Here we look for a crystal with an effective electron mass of 0.75 mₑ, within 0.03 mₑ, among 11 crystals that contain hafnium. One candidate at a time is calculated with revPBE using GPAW 26.7.0. One detail to keep in mind is that the crystal structures were relaxed with PBE before these calculations were made.

Here is the band gap of every candidate, taken from earlier calculations:

| candidate | band gap (eV) |
|---|---|
| HfGeO4 (P2_1/c) | 2.447 |
| MgHfO3 (C2/m) | 3.940 |
| HfTiO4 (Pc) | 2.886 |
| Zr3HfS8 (I-42m) | 0.917 |
| Zr3HfS8 (P-4m2) | 0.839 |
| ZrHf2SnO8 (I-42m) | 3.572 |
| SrHfAl2O6 (R32) | 3.732 |
| HfSiC2 (P3m1) | 1.116 |
| Ba4ZrHf2TiO12 (I4mm) | 2.684 |
| HfTiS4 (P-4m2) | 0.314 |
| LiHf2CuSe5 (Cmcm) | 0.490 |

Here a trend helps: among crystals that contain hafnium, a larger band gap mostly goes with a larger effective electron mass, according to earlier results. This guides which candidate to try next. To start, we calculate HfGeO4 and obtain 0.41 mₑ. This is too low, so a crystal with a larger band gap is taken next: ZrHf2SnO8, with 3.572 eV. It gives 0.91 mₑ. Next, we draw a straight line through the last two results. It meets the target near a band gap of 3.212 eV, so we take HfTiO4, the closest remaining candidate at 2.886 eV, and get 2.06 mₑ. Contrary to expectation, HfTiO4 moved the result away from the target. The band gap alone does not decide the outcome, and the search goes on. Because the result is too high, we choose Ba4ZrHf2TiO12, whose band gap of 2.684 eV is smaller. Its result is 0.77 mₑ. This is the crystal we were looking for, so the search is finished.